Which pressure brings Pd (fcc) to the wanted density?

This report tracks a search: we vary the pressure for Pd (fcc) until its density reaches 12.11 g/cm³ within 0.02 g/cm³, calculating with r2SCAN in VASP. We restrict the search to 0, 2.5, 5 and 7.5 GPa, since the setup allows runs at these settings only.

The first run, at 0 GPa, gives 11.81 g/cm³. The result so far is too low. Since pressure raises the density, the search moves to 2.5 GPa, which gives 11.97 g/cm³. A straight line through the last two runs reaches the target at about 4.7 GPa. The nearest available setting is 5 GPa, and it gives 12.11 g/cm³. The value is close enough to 12.11 g/cm³, so no further runs follow.

All runs so far appear in the following table in the order in which they were made.

```
pressure (GPa)  density (g/cm³)
0                         11.81
2.5                       11.97
5                         12.11
```